The question is at which biaxial strain in the (001) plane the volume per atom of Na2ZnSiO4 (Pc) reaches 13.158 Å³, within 0.030 Å³. Calculations with PBE in VASP answer it. Calculations can be performed at -2.4, -1.2, 0, +1.2 and +2.4 % and at no other setting.

The first run is made at 0 %. It gives 13.032 Å³. The last result was too low. It follows from physics that stretching a crystal usually gives it more volume. The search accordingly proceeds to +2.4 %. The run gives 13.312 Å³.

The last two results define a straight line. It meets the target near +1.1 %. The next run is at +1.2 %, the nearest available setting, and gives 13.170 Å³. This lies within the tolerance. The search ends after three runs.